# Tuning the volume per atom of Al4SbAs3 (P-43m) by strain along [001] under uniaxial stress

The workflow varies the strain along [001] under uniaxial stress for Al4SbAs3 (P-43m). It stops when the calculated volume per atom is within 0.020 Å³ of 23.926 Å³. All runs use PBEsol+D3(BJ) in VASP 6.6.1. Calculations are restricted to the settings -3, -1.5, 0, +1.5 and +3 %.

The first run is at 0 %. It gives 23.767 Å³. The value so far is too low. Since stretching a crystal usually gives it more volume, the next setting is taken from the side this points to. That setting is +1.5 %. It gives 23.879 Å³. The direction was right, but the step was too small. A run at +3 %, further along, follows. The result is 23.995 Å³. The search ends without a match. The settings +1.5 % and +3 % are adjacent, and their results bracket the target of 23.926 Å³. Neither is close enough. The nearest result is 23.879 Å³, from +1.5 %. Interpolating linearly between them gives about +2.1 %.